For ZrTi3NbN5 (I4mm), the question is which biaxial strain in the (001) plane gives a volume per atom of 10.418 Å³ within 0.040 Å³. It is answered with PBEsol calculations, run in VASP 6.6.1. Runs are possible at -1.2, 0, +1.2 and +2.4 %, and not at any setting in between.

A first run is made at 0 %. It gives 10.146 Å³. It is known that stretching a crystal usually gives it more volume. As the value obtained so far is too low, the search moves to +1.2 %, and the result there is 10.340 Å³. The last step went the right way but not far enough, so the next run is at +2.4 %, further on. It gives 10.536 Å³. Between +1.2 % and +2.4 %, two neighbouring settings, the result passes the target of 10.418 Å³, yet neither run lands within the tolerance. The best available setting is +1.2 %, which gives 10.340 Å³. Joining the two results with a straight line suggests about +1.7 %.

The table below lists every run described above, in the order in which it was made.

```
strain (%)  volume per atom (Å³)
0                         10.146
1.2                       10.340
2.4                       10.536
```